Runs with PBEsol in GPAW were carried out on Al4SbAsP2 (Pmm2) to find the pressure that gives a minimum direct gap of 0.595 eV, within 0.010 eV. The runs are limited to 0, 2, 4 and 8 GPa, and no other settings can be calculated.

A first run was made at 0 GPa, giving 0.646 eV. As the value from the first run, made at the edge of the available settings, was too high, only settings on one side are left to be considered. The run with 2 GPa gives 0.593 eV.

The value is accepted, since it falls within the tolerance of the target. The search ends after two runs. Interpolation between the runs places the exact value of 0.595 eV at about 1.92 GPa.